Adjusting the thickness of a film with (11-20) faces to obtain a target band gap for Zn2Cd2TeS3 (P3m1)

The aim was to find the thickness of a film with (11-20) faces at which the band gap of Zn2Cd2TeS3 (P3m1) reached 1.209 eV within 0.070 eV. This was determined from PBEsol calculations in the unnamed code. The grid of settings comprised 4, 6.1, 8.1 and 10.1 Å only.

Starting at 8.1 Å, we obtained 1.532 eV. As the first result lay above the target and its dependence on the setting was not yet known, the next run was made at 4 Å. This gave 2.627 eV. The direction was therefore reversed, and the run at 10.1 Å gave 1.167 eV. The result met the target of 1.209 eV within the tolerance, so no further runs were made.

For reference, the runs were collected in the table below, arranged in the sequence in which they were made.

```
thickness (Å)  band gap (eV)
8.1                    1.532
4                      2.627
10.1                   1.167
```